Screening films that contain lithium for a prescribed work function

This search goes through 12 films that contain lithium to find a work function of 3.16 eV within 0.06 eV. The calculations use PBE in VASP 6.6.1, one candidate at a time. The mean nearest-neighbour distance of each candidate is known from earlier calculations. The values are listed below.

```
candidate          crystal structure                     film  mean nearest-neighbour distance (Å)
Li3Be5In2As5(100)                  –   9 Å, In at the surface                                 2.44
Li3In(110)                     Fm-3m                    4.7 Å                                 2.87
Li5Ga6Ru5Ge4(110)                  –  11 Å, Ge at the surface                                 2.59
LiPd2Sb(110)                 Heusler                   11.3 Å                                 2.69
LiO2(001)                       Pnnm                    3.9 Å                                 1.56
LiZn3(0001)                 P6_3/mmc                    8.7 Å                                 2.73
LiNiO2(100)                     C2/m                    7.2 Å                                 1.86
LiAg(110)                  CsCl type                    6.7 Å                                 2.70
LiFe2AgAs2(100)                    –   8 Å, Ag at the surface                                 2.44
Li2Zn3CuN3(110)                    –  10 Å, Cu at the surface                                 2.00
LiPd2Sn(110)                 Heusler                    6.7 Å                                 2.65
Li3Y2Ag5(110)                      –   11 Å, Y at the surface                                 2.75
```

The choice of candidates is guided by earlier results for films that contain lithium. In these, the work function is mostly smaller when the mean nearest-neighbour distance is larger.

1. The search starts with LiPd2Sn(110), which gives 4.07 eV.
2. The result is above the target. A larger mean nearest-neighbour distance is chosen next: Li3In(110), with 2.87 Å, which gives 3.13 eV.

This crystal meets the target within the tolerance. The search is complete.